## Which of the crystals with the half-Heusler structure has the wanted maximum zone-centre phonon frequency without LO shift

The goal is to find, among 15 crystals with the half-Heusler structure, a crystal whose maximum zone-centre phonon frequency without LO shift is 404 cm⁻¹ to within 10 cm⁻¹. The maximum zone-centre phonon frequency without LO shift was computed with PET-MAD-S 1.6 in UPET 0.3.1, candidate by candidate.

The mean atomic mass is already known for every candidate:

| candidate | mean atomic mass (u) |
|---|---|
| HfNF | 70 |
| HfPtGe | 149 |
| CaHgBi | 150 |
| LiMgSn | 50 |
| YCdPd | 103 |
| HgHF | 74 |
| MgCuSb | 70 |
| TiPtGe | 105 |
| InAgAu | 140 |
| PdPtSi | 110 |
| HfPdSn | 135 |
| LiZnN | 29 |
| ZrPtGe | 120 |
| InCuAu | 125 |
| YPdBi | 135 |

What helps here is that, in earlier results for crystals with the half-Heusler structure, a higher mean atomic mass has mostly come with a lower maximum zone-centre phonon frequency without LO shift. So the mean atomic mass can guide which one to check.

1. InCuAu comes first, at 150 cm⁻¹.
2. That's below the target. Next is LiMgSn, whose mean atomic mass is lower at 50 u, and it gives 379 cm⁻¹.
3. Going by a straight line through the last two results, the target sits at roughly 42 u in mean atomic mass. Next is LiZnN (29 u), the closest match left, at 481 cm⁻¹.

After three runs, I have to report that the search came up empty. The results and the search rule both point to a mean atomic mass somewhere between 29 u and 50 u, and there's no untried candidate in that interval. LiMgSn's value of 379 cm⁻¹ was the nearest we got.